# A search among crystals that contain aluminium for a given minimum direct gap

We ask which of 11 crystals that contain aluminium has a minimum direct gap of 1.844 eV, within 0.200 eV, and calculate the minimum direct gap one candidate at a time with RPBE+D3 in GPAW. Before these calculations, we relax the crystal structures with PBEsol. For every candidate, we know the mean atomic mass in advance, as the table shows.

```
candidate  structure  mean atomic mass (u)
AlGa2N3         Imm2                    35
Al3GaO6           R3                    25
Al2O3           R-3c                    20
AlGa3As3P         Pm                    61
Al2GaP3         Imm2                    36
Al2AsP            Pm                    40
AlAs        wurtzite                    51
Al4SbAs3          Cm                    57
Al2GaInP4       Amm2                    45
AlGa3O6           Cm                    33
InAlSb2         P3m1                    96
```

Earlier results for crystals that contain aluminium show that those with a higher mean atomic mass mostly have a smaller minimum direct gap. This guides the choice of candidates. AlGa2N3 comes first and gives 2.595 eV. Too high. The next candidate, Al2GaInP4, has a higher mean atomic mass (45 u) and yields 1.496 eV. A linear estimate from the last two results suggests a mean atomic mass of about 42 u. Among those left, Al2AsP is closest with 40 u. Its result is 1.466 eV. The result for Al2AsP moves away from the target, against the rule of thumb, so the mean atomic mass is not all that counts. The search goes on. Since the value lies below the target, we choose a lower mean atomic mass and calculate Al2GaP3 (36 u), which gives 2.003 eV. This crystal meets 1.844 eV, and the search concludes.